There are 10 crystals that contain lanthanum to choose from, and the goal is a minimum direct gap of 3.204 eV within 0.200 eV. Candidates are calculated in turn with r2SCAN in VASP.

Here is the formation energy of each candidate, taken from earlier calculations:

\begin{tabular}{lrr}
\hline
candidate & structure & formation energy (eV/atom) \\
\hline
LaSc2AlN4 & I-4m2 & -1.417 \\
LaZrNO2 & Pmma & -2.978 \\
NaLaZr2O6 & Fm-3m & -3.388 \\
CsLaSe2 & R-3m & -2.100 \\
La2O3 & Ia-3 & -3.757 \\
LaN & rock salt & -1.593 \\
LaYAl2O6 & P2\_1/c & -3.428 \\
KLaSn2O6 & Fm-3m & -2.320 \\
LaTaO4 & Cmc2\_1 & -3.561 \\
LaYNb2O8 & P2 & -3.490 \\
\hline
\end{tabular}

Earlier results for crystals that contain lanthanum show that those with a higher formation energy mostly have a smaller minimum direct gap. That guides the choice of the next candidate. I started with LaSc2AlN4 and got a minimum direct gap of 0.188 eV. Since the value falls short, a candidate with a lower formation energy comes next. That is LaZrNO2 (-2.978 eV/atom), which gives 1.741 eV. To bring the value up, the next candidate has a lower formation energy: La2O3 (-3.757 eV/atom). The result is 4.071 eV. A straight line through the last two results puts the target at a formation energy of about -3.467 eV/atom. Of the remaining candidates, LaYNb2O8 comes closest with -3.490 eV/atom, and it gives 4.056 eV. Too high. The next candidate is NaLaZr2O6, whose formation energy is higher at -3.388 eV/atom, and it gives 3.161 eV. This is close enough to 3.204 eV, and the search ends here after five runs.